**Biaxial strain in the (010) plane as a control on the density of Ga2AsP (Cm)**

I sought the biaxial strain in the (010) plane at which the density of Ga2AsP (Cm) comes to 4.724 g/cm³ with a tolerance of 0.010 g/cm³, running LDA calculations in CP2K at several settings. The available data are limited to the settings 0, +1, +2 and +3 %.

I started the search at 0 %, where the value comes out as 4.870 g/cm³. The value so far is too high. Since stretching a crystal usually lowers its density, I move to +1 %, which gives 4.799 g/cm³. Drawing a straight line through the two most recent points, I expect the target at about +2.1 %. The nearest setting I can use is +2 %, giving 4.727 g/cm³. This lies within the tolerance of the target, so I end the search here, after three runs.